**Choice of biaxial strain in the (010) plane for a target strain normal to the plane in ScAlN2 (C2/m)**

This entry determines, by CHGNet 0.3.0 calculations in the chgnet package, the biaxial strain in the (010) plane at which ScAlN2 (C2/m) attains a strain normal to the plane of -0.6 % within 0.1 %. Calculations can be done at -1.6, -0.8, +0.8 and +1.6 % and at no other settings.

A first calculation at -0.8 % yields 0.7 %. Because a crystal that is stretched in a plane usually gets thinner across it, a value that is too high tells me which side to search. I choose +1.6 % and obtain -1.2 %. Drawing a straight line through the two latest results, I expect the target at roughly +0.84 %. The nearest setting I can use is +0.8 %. It gives -0.6 %. The result -0.6 % at +0.8 % lies close enough to -0.6 %, and I stop here, having made three runs.